## Dependence of the density of HfSeS (P3m1) on biaxial strain in the (0001) plane

For HfSeS (P3m1), the aim is a density of 6.90 g/cm³ within 0.01 g/cm³, reached by varying the biaxial strain in the (0001) plane. The runs use PBE+D3(BJ) in GPAW. Runs can be carried out at -1, -0.5, 0, +0.5 and +1 %, and at no other setting.

At 0 %, the initial run gives 7.01 g/cm³. Physical reasoning fixes the next step. The present value is too high, and stretching a crystal usually lowers its density, so the search continues with +1 %, giving 6.90 g/cm³. This is within the tolerance, and the search ends after two runs.